Task for GaCuSe2 (I-42d): tune the share of Se replaced by S until the lattice parameter c hits 10.76 Å, within 0.03 Å. All runs use PET-OMat-S in UPET 0.3.1. The setup allows runs at 0, 25, 50, 75 and 100 % and at no other settings.

Starting point 50 %. Result: 10.90 Å. Above target, direction unknown. Second run at 75 %: 10.75 Å. This is within the tolerance, so the search stops here. Interpolation between the runs gives about 73.3 % for exactly 10.76 Å.